### Screening crystals of space group P3m1 by maximum zone-centre phonon frequency without LO shift

The aim was to find, among 12 crystals of space group P3m1, one whose maximum zone-centre phonon frequency without LO shift is 193 cm⁻¹ to within 20 cm⁻¹, calculating candidates one after another with PET-OMAD-S in UPET.

The table gives the known mean atomic mass of every candidate.

```
candidate    mean atomic mass (u)
ZnPbTeSe                   119.79
ZrSi3Ge2C2                  43.10
AlNiCu                      49.74
AlGa5Sb6                    92.18
Zn2HgS3                     71.25
Si3Ge9Sn4                   75.80
GaAuPdSb                   123.72
Al3Ga2BP6                   34.75
Ca2Mg4Bi3P                  83.53
Al2Ga4As3P3                 54.21
Mg3Zn3TeS5                  46.41
Si7Sn5                      65.85
```

The choice is guided by earlier results for crystals of space group P3m1, in which a higher mean atomic mass mostly came with a lower maximum zone-centre phonon frequency without LO shift.

The search began with AlNiCu, with a result of 343 cm⁻¹. Too high, so a higher mean atomic mass was needed next. Si3Ge9Sn4, with a mean atomic mass of 75.80 u, yields 367 cm⁻¹. The outcome for Si3Ge9Sn4 runs against the rule of thumb, showing that the mean atomic mass does not account for everything. The search continued. Since the result is too high, we chose AlGa5Sb6, whose mean atomic mass is higher at 92.18 u, and obtained 318 cm⁻¹. This is too high, so we turned to a crystal with a higher mean atomic mass: ZnPbTeSe, whose mean atomic mass is 119.79 u, gives 202 cm⁻¹. That is close enough to the target, 193 cm⁻¹, and the search ends with this crystal after four runs.